Among 10 crystals that contain oxygen, one with an effective electron mass of 0.39 mₑ within 0.02 mₑ is the goal. We compute the effective electron mass candidate by candidate with optB88-vdW in SIESTA 5.4.2. We take the geometries from an earlier relaxation with PBE.

Earlier calculations give the band gap of each candidate, as the table below lists.

```
candidate           band gap (eV)
SrZr2PbO6 (I4mm)              3.3
Ba2ZrTiO6 (P4/mmm)            2.2
HfSiN2O (Cc)                  3.7
Si2GeSnO8 (Cmmm)              2.0
Zn2Al3InO8 (Cm)               2.3
SiGeSn2O8 (P2/m)              0.9
Sc2GaInO6 (R32)               3.0
SrSn2PbO6 (I4mm)              0.6
Zr2HfSiO8 (Cmmm)              2.4
MgZnW2O8 (P2)                 3.0
```

Earlier results indicate that, within crystals that contain oxygen, the effective electron mass is mostly larger where the band gap is larger. This trend guides the selection.

1. The first candidate is SrZr2PbO6, and its effective electron mass is 0.45 mₑ.
2. Too high, so we pick a crystal with a smaller band gap. The choice is Sc2GaInO6, at 3.0 eV, which gives 0.39 mₑ.

The result for Sc2GaInO6, 0.39 mₑ, meets the target, so the search stops after two runs.